We want the mean nearest-neighbour distance of Ga4InAs5 (Imm2) to be 2.4684 Å, within 0.0010 Å. The question is which biaxial strain in the (001) plane gives this. Calculations with PET-OMat-S+D3(BJ) in UPET 0.3.1 answer it. Calculations are available only at -1, 0, +1 and +2 %.

At 0 %, the first calculation gives 2.4768 Å.

The value so far is too high. We know that stretching a crystal usually moves its atoms apart. So the next setting is -1 %, on the side this points to. It gives 2.4688 Å. Done. The setting -1 % gives 2.4688 Å, which meets the target of 2.4684 Å.